We want the strain along [010] under uniaxial stress that brings the volume per atom of Hf4CN3 (Cmmm) to 11.49 Å³, allowing 0.01 Å³ either way. Calculations with PBEsol in VASP settle this. Calculations are only available at the following settings: -1.5, -0.75, 0, +0.75 and +1.5 %.

We start at 0 %, which gives 11.55 Å³. The value so far is too high. Since stretching a crystal usually gives it more volume, the next setting to try is -0.75 %, which gave 11.49 Å³. The run at -0.75 % gives 11.49 Å³, which meets the target. The search took two runs.